Calculations with PET-MAD-S 1.6+D3(BJ) in UPET are used to find a thickness of a film with (010) faces for ZnGeN2 (Pna2_1). At that setting, the mean nearest-neighbour distance should equal 1.8557 Å within 0.0020 Å. Runs are possible at 6.5, 9.7, 13 and 16.2 Å, and at no other setting.

A first calculation at 6.5 Å yields 1.8362 Å. The value from the first run is too low. That run used the outermost setting, so nothing lies further in that direction. We therefore turn to 13 Å, and obtain 1.8649 Å.

Between 6.5 Å and 13 Å the value must pass the target. The setting 9.7 Å lies in that interval. It gives 1.8554 Å. This lies within the tolerance of the target, so the search ends.